Goal: among 16 crystals of space group Pm, find one with a mean nearest-neighbour distance of 2.542 Å within 0.010 Å. Each candidate is calculated in turn with PBE+D3(BJ) using VASP.

Listed below: the known mean atomic mass of all candidates.

```
candidate	mean atomic mass (u)
NbPtTe2Se2	116.9
Ti4Te2Se3S3	65.0
ZrWTe2S2	99.1
WMo3Se4S4	76.3
Li2H2SeO	18.5
VPtTe2Se2	109.9
ReMoSe2S2	84.0
WMo3Te7Se	120.3
Hf4SeS7	84.8
HfSnP2Cl2	71.7
Sn4Se3S5	72.7
Sb4Se3S3	82.0
TaPtTe2Se2	131.5
Ti2Re2TeSe7	95.7
Bi2Sb2Se3S3	99.5
Ga2In6Te3Se5	100.4
```

The choice is guided by earlier results for crystals of space group Pm: where the mean atomic mass is higher, the mean nearest-neighbour distance is mostly larger too.

For ReMoSe2S2, the first candidate, the mean nearest-neighbour distance is 2.427 Å. With the value too low, Ti2Re2TeSe7 is tried next for its higher mean atomic mass of 95.7 u. Result: 2.541 Å. Ti2Re2TeSe7 meets the target of 2.542 Å with 2.541 Å, after two runs.